This section finds, by PBE calculations in GPAW 26.7.0, the share of Pb replaced by Sn at which the mean nearest-neighbour distance of LaPb3 (Cu3Au type) comes within 0.0050 Å of 3.5144 Å. Calculations are available only at 0, 33.3, 66.7 and 100 %.

At 33.3 %, the calculation yields 3.4722 Å. This is too low. The direction of the dependence is not yet known, so a second run is made at 0 %. It gives 3.5131 Å. This meets the target within the tolerance. No further runs were made.